Finding the thickness of a film with (001) faces that sets the density of states near the Fermi level of WSi2 (I4/mmm)

Here the thickness of a film with (001) faces is varied until the density of states near the Fermi level of WSi2 (I4/mmm) lies within 0.04 states/eV per atom of 1.09 states/eV per atom. Every run uses revPBE and the program FLEUR MaX-R8.1. All geometries were taken from earlier relaxations with PBEsol. It should be borne in mind that the computations are limited to 3.9, 7.8, 11.7 and 15.6 Å.

The first run, at 11.7 Å, gives 0.48 states/eV per atom. The result falls short of the target, and one run gives no sense of direction, so the next trial is at 3.9 Å. It returns 1.09 states/eV per atom. This is within the tolerance, so the search stops here.